# Setting the volume per atom of BN (P6_3/mmc) by adjusting the strain along [1-100] under uniaxial stress

At what strain along [1-100] under uniaxial stress does BN (P6_3/mmc) reach a volume per atom of 8.71 Å³, to within 0.02 Å³? Calculations with vdW-DF-cx in SIESTA answer this. Only the settings -1, 0, +1 and +2 % are available for runs.

The search begins with a run at 0 %, giving 8.76 Å³. So far the result is too high, and we know that stretching a crystal usually gives it more volume. That points to -1 % as the next setting. It gives 8.68 Å³. The target of 8.71 Å³ sits between the values for the adjacent settings -1 % and 0 %, and neither lies within the tolerance. The search therefore stops with no setting found. The best of the two is -1 %, at 8.68 Å³, and linear interpolation suggests the target would be reached at about -0.6 %.